The aim is to find which of 12 films that contain sulfur has a work function of 5.2 eV to within 0.1 eV. Candidates are taken one at a time and calculated with LDA in CP2K 2026.2.

Earlier calculations provide the mean nearest-neighbour distance of every candidate, as summarized in the following table.

```
candidate,crystal structure,film,mean nearest-neighbour distance (Å)
TlNi2TeS(101),–,"7 Å, Te at the surface",2.35
La2Sc3S5(110),–,"9 Å, La at the surface",2.56
NiS(11-20),R3m,14.1 Å,2.17
Cd2SeS(110),P4/mmm,13.8 Å,2.69
Sc3Pb2S5(110),–,"9 Å, Pb at the surface",2.58
CoSbS(100),Pmn2_1,9.1 Å,2.22
PbS(110),rock salt,6.3 Å,2.83
Bi2SO2(100),I4/mmm,5.7 Å,2.36
Sc3In2S5(110),–,"9 Å, In at the surface",2.56
Cu3SO2(101),–,"8 Å, S at the surface",1.93
TiMo2S4(010),C2/m,4.7 Å,2.32
TlNi2S2(100),I4/mmm,3.7 Å,2.26
```

In films that contain sulfur, as earlier results show, the work function mostly decreases as the mean nearest-neighbour distance becomes larger. This served as our guide in the search. We start with TlNi2TeS(101), which gives 4.5 eV. The result is below the target. We therefore pick NiS(11-20), whose mean nearest-neighbour distance is smaller at 2.17 Å, and obtain 5.2 eV. The result for NiS(11-20) is 5.2 eV, close enough to 5.2 eV. That ends the search after two runs.